In this section I try to find which of 8 crystals of space group I-4 has a net spin moment per atom of 0.28 μB to within 0.01 μB, calculating the net spin moment per atom of one candidate after another with PBE in CP2K 2026.2. Earlier calculations provide the volume per atom of all the candidates, and these values are collected in the following table.

| candidate | volume per atom (Å³) |
|---|---|
| LiNiAsO4 | 13.22 |
| TaOsBi2O8 | 14.10 |
| BaRuSnPbO6 | 14.12 |
| BaSrRuSnO6 | 13.98 |
| TaOsAs2O8 | 11.46 |
| LiMnAsO4 | 14.17 |
| TaOsSb2O8 | 13.33 |
| BaSrRuPbO6 | 15.41 |

Among crystals of space group I-4, previous results suggest that when the volume per atom is larger, the net spin moment per atom is mostly larger too, so this relation was used to select candidates.

The first candidate is TaOsAs2O8, whose net spin moment per atom comes out as 0.06 μB. As this is too low, a crystal with a larger volume per atom was needed, so LiNiAsO4 (volume per atom of 13.22 Å³) came next and gave 0.29 μB. Since this result lies within the tolerance, this crystal is the one being looked for, and the search was complete after two runs.